Which of 13 crystals of space group I4_1/a has a band gap of 3.72 eV, within 0.20 eV? The band gap is calculated with LAK in VASP, one candidate at a time. The structures were not relaxed with the method used here but were obtained earlier with PBEsol.

The search is guided by the mean atomic mass, which is known for all candidates:

\begin{tabular}{lr}
\hline
candidate & mean atomic mass (u) \\
\hline
BaMoO4 & 49.5 \\
HfTiO4 & 48.4 \\
WBiO4 & 76.1 \\
ZrHfO4 & 55.6 \\
AgO & 61.9 \\
HfNbO4 & 55.9 \\
BiAsO4 & 58.0 \\
ZrGeO4 & 38.0 \\
WSbO4 & 61.6 \\
AgReO4 & 59.7 \\
AuReO4 & 74.5 \\
HfGeO4 & 52.5 \\
BaWO4 & 64.2 \\
\hline
\end{tabular}

For crystals of space group I4_1/a, earlier results suggest that a higher mean atomic mass usually comes with a smaller band gap, so the choice follows that trend. For AgO, chosen first, the result is 0.23 eV. The result is below the target. The next candidate should have a lower mean atomic mass, and HfTiO4 (mean atomic mass 48.4 u) gives 3.77 eV. This crystal is the one sought, and the search ends.